Calculations with PBEsol in the unnamed plane-wave code are used to search 13 crystals of space group R-3m that contain selenium for one with an elastic constant C11 of 80 GPa, within 2 GPa. Only one candidate is calculated at a time.

For each candidate, the formation energy has been calculated previously. These values are collected in the table.

<table>
<tr><th>candidate</th><th>formation energy (eV/atom)</th></tr>
<tr><td>Bi4Se3</td><td>-0.2688</td></tr>
<tr><td>SnPb6Se7</td><td>-0.5264</td></tr>
<tr><td>Sc2TeSe</td><td>-1.4450</td></tr>
<tr><td>NaSbSe2</td><td>-0.6308</td></tr>
<tr><td>Y4Se3</td><td>-1.5860</td></tr>
<tr><td>Sc2SeS</td><td>-1.8719</td></tr>
<tr><td>Mg8TeSe4S3</td><td>-1.2514</td></tr>
<tr><td>NaAsSe2</td><td>-0.5222</td></tr>
<tr><td>BaHgSe2</td><td>-1.0479</td></tr>
<tr><td>KInSe2</td><td>-0.8500</td></tr>
<tr><td>Sn2SeS3</td><td>-0.4173</td></tr>
<tr><td>Pb2SeS</td><td>-0.5487</td></tr>
<tr><td>Pb8Te4SeS3</td><td>-0.4502</td></tr>
</table>

Earlier results for crystals of space group R-3m that contain selenium show a tendency for a higher formation energy to go with a lower elastic constant C11, and this tendency guides the search.

The first candidate chosen is Sc2SeS. Its elastic constant C11 is calculated as 160 GPa. As the result is too high, NaSbSe2 is taken next, its formation energy of -0.6308 eV/atom being higher. The calculation gives 82 GPa. The search is concluded here, as this crystal gives the required value.